Tuning the volume per atom of Ga2InP3 (Imm2) by pressure

For Ga2InP3 (Imm2), the aim is a volume per atom of 21.20 Å³ within 0.09 Å³, reached by varying the pressure. The runs use PBEsol in Quantum ESPRESSO. Calculations are available only at the settings 0, 2, 4 and 8 GPa.

A first calculation at 0 GPa yields 21.69 Å³. Physical reasoning fixes the next step. The present value is too high, and pressure lowers the volume per atom, so the search continues with 4 GPa, giving 20.72 Å³. A linear estimate from the last two results places the target near 2.0 GPa. The closest setting available, 2 GPa, yields 21.18 Å³. The target of 21.20 Å³ is thereby met within the tolerance, and the search ends after three runs.